**Search for the strain along [1-100] under uniaxial stress that gives SnC (P6_3mc) the wanted density**

The aim is to find the strain along [1-100] under uniaxial stress at which SnC (P6_3mc) has a density of 6.546 g/cm³ (within 0.005 g/cm³), using PBE calculations carried out with SIESTA 5.4.2. At -2.4, -1.6, -0.8 and 0 %, and at no other setting, runs could be performed.

Starting at 0 %, the calculation yields 6.446 g/cm³. Because stretching a crystal usually lowers its density, a result that is too low points to −0.8 % as the next setting. That run gives 6.479 g/cm³.

A linear estimate from the last two points puts the target near −2.42 %, so the next run is at −2.4 %, the closest available setting. It yields 6.543 g/cm³. With this value inside the tolerance, the search is complete.